The question is which of 16 crystals of space group Cm has a band gap of 1.875 eV, to within 0.080 eV. The band gap is calculated for one candidate at a time with CP2K at the LDA level. Structural relaxation had been carried out in advance with PBEsol.

Each candidate's mean atomic mass is known from the outset and appears in the table that follows.

```
candidate     mean atomic mass (u)
Ga3InAsP3                     61.5
Sc2Zn2GaInO8                  38.1
AlGaInN3                      42.3
ZnCd3Hg2O6                    75.0
AlGaIn3N5                     51.1
AlIn2N3                       49.8
Cd5HgTe5S                    119.4
Sc5GaInN7                     36.2
ScGa2In3P6                    59.6
CrMoN2                        44.0
AlIn2As3                      80.2
Ge5Te4S                       90.6
Al2InB3N6                     23.8
Ga2InN3                       49.4
ScAl2N3                       23.5
AlIn2P3                       58.3
```

Earlier results for crystals of space group Cm show that those with a higher mean atomic mass mostly have a smaller band gap, and this guides the choice of candidate.

For Sc2Zn2GaInO8, the first crystal calculated, the band gap is 1.709 eV. As the result falls short of the target, the next candidate should have a lower mean atomic mass. Sc5GaInN7, with 36.2 u, yields 0.668 eV. That Sc5GaInN7 moves the result away from the target indicates that the mean atomic mass is only a partial guide. The search is continued. Being too low, the result points towards a lower mean atomic mass. The choice falls on ScAl2N3 (23.5 u), which gives 3.405 eV. A straight line through the last two results puts the target at a mean atomic mass of about 30.6 u. Of the remaining candidates, Al2InB3N6 comes nearest (23.8 u), and it gives 1.927 eV. This is the crystal that was sought, and the search ends after four runs.